In this exercise, the mean nearest-neighbour distance of 11 crystals of space group I4/mmm is calculated candidate by candidate with PET-OMat-S in UPET, until one is found at 2.132 Å within 0.020 Å. The mean atomic mass of each candidate is already known and is listed below.

```
candidate      mean atomic mass (u)
CaCo2Ge2                         61
Ta4NbC5                          88
Mg2ZnO3                          27
Li3Co4O4F3                       27
AlGaFe4Co6                       56
Ti2NbCN2                         38
Ga4Ni                            68
MnFeNi2                          57
CoNi2Si6                         38
MnCoNi4Pt2Mo8                    94
ZrV2                             64
```

Earlier results for crystals of space group I4/mmm show that those with a higher mean atomic mass mostly have a larger mean nearest-neighbour distance as well. This guides the choice of the next candidate.

1. Starting with Ga4Ni, we obtain 2.456 Å.
2. This is too high, so a crystal with a lower mean atomic mass is taken next: Ti2NbCN2, with a mean atomic mass of 38 u. It gives 2.131 Å.

The value is within the tolerance of the target, and this crystal is the one sought.